The pressure of Nb (bcc) as a function of volume per atom: search for the target value

The volume per atom at which the pressure of Nb (bcc) reaches −0.2 GPa within 1.0 GPa is sought. It is determined by revPBE+D4 calculations with the unnamed plane-wave code. Calculations can be carried out only at 16.954, 17.937, 18.919, 19.41 and 19.903 Å³.

Starting at 16.954 Å³, the result is 10.9 GPa. It is known that a smaller volume means a higher pressure. With the current value too high, 17.937 Å³ was therefore chosen next, and 0.2 GPa was obtained. This result lies within the tolerance of the target value, so no further runs were made.